We now ask at which strain along the line at right angles to a shortest lattice vector under uniaxial stress the electron affinity of WMoS4 (single layer) reaches 4.18 eV, to within 0.01 eV, and we answer this with calculations using PBEsol in VASP. The calculations, however, can be carried out only at 0, +1, +2 and +3 %, so any answer has to come from among these settings.

Our first run is made at 0 % and returns 4.00 eV. A value that is too low at an end of the range tells us which way to go, since settings exist on one side only. The next step is +2 %, and this run gives 4.12 eV.

If we draw a straight line through the last two results, it meets the target at roughly +3.0 %. We therefore run at +3 %, the closest setting available, and obtain 4.18 eV. This meets the target of 4.18 eV within the tolerance, which brings the search to an end.